The task was to identify which of 13 crystals of three elements has a band gap of 1.04 eV within 0.20 eV. The band gap was computed successively for individual candidates with r2SCANh in VASP. All structures used here were relaxed beforehand with PBEsol.

The known values of the mean atomic mass for the candidates are given in the following table.

```json
[
  {"candidate": "MgGeAs2", "structure": "I-42d", "mean atomic mass (u)": 61.69},
  {"candidate": "LiAlS2", "structure": "R3m", "mean atomic mass (u)": 24.51},
  {"candidate": "AlIn4As5", "structure": "Cm", "mean atomic mass (u)": 86.09},
  {"candidate": "ZrHfO4", "structure": "I4_1/a", "mean atomic mass (u)": 55.62},
  {"candidate": "NaLiS", "structure": "P6_3/mmc", "mean atomic mass (u)": 20.66},
  {"candidate": "CaTeO3", "structure": "P2_1/m", "mean atomic mass (u)": 43.14},
  {"candidate": "ZnHgSe2", "structure": "P3m1", "mean atomic mass (u)": 105.98},
  {"candidate": "LiHF2", "structure": "R-3m", "mean atomic mass (u)": 11.49},
  {"candidate": "SrAuAs", "structure": "P6_3/mmc", "mean atomic mass (u)": 119.84},
  {"candidate": "Ga2InSb3", "structure": "R3", "mean atomic mass (u)": 103.26},
  {"candidate": "ScAl2N3", "structure": "P3m1", "mean atomic mass (u)": 23.49},
  {"candidate": "InAlN2", "structure": "P3m1", "mean atomic mass (u)": 42.45},
  {"candidate": "LuVO4", "structure": "I4_1/a", "mean atomic mass (u)": 48.32}
]
```

Among crystals of three elements, a higher mean atomic mass has mostly been found together with a smaller band gap in earlier results, and the selection of candidates was guided accordingly.

We began with InAlN2, for which the band gap is 2.05 eV.

The value lies above the target. The next candidate, ZrHfO4, has a higher mean atomic mass of 55.62 u and gives 5.77 eV.

Contrary to the rule of thumb, the result for ZrHfO4 moved away from the target, indicating that the mean atomic mass is not the only factor. As the result exceeds the target, we turned to a crystal with a higher mean atomic mass, namely SrAuAs (119.84 u), which yields 0.21 eV.

Linear estimation from the two most recent results points to a mean atomic mass of about 110.25 u. Among the remaining crystals, ZnHgSe2, with 105.98 u, is closest and gave 0.83 eV.

Fitting a straight line to the last two points, the target corresponds to a mean atomic mass near 101.29 u. Ga2InSb3, at 103.26 u, is the nearest candidate left and yields 0.44 eV.

The result for Ga2InSb3 runs counter to the rule of thumb, and the mean atomic mass therefore cannot be the only consideration. To raise the result, we selected a crystal with a lower mean atomic mass: AlIn4As5, at 86.09 u. Its calculation yields 1.01 eV.

As this value matches the target within the tolerance, the search ends with this crystal, after six runs in total.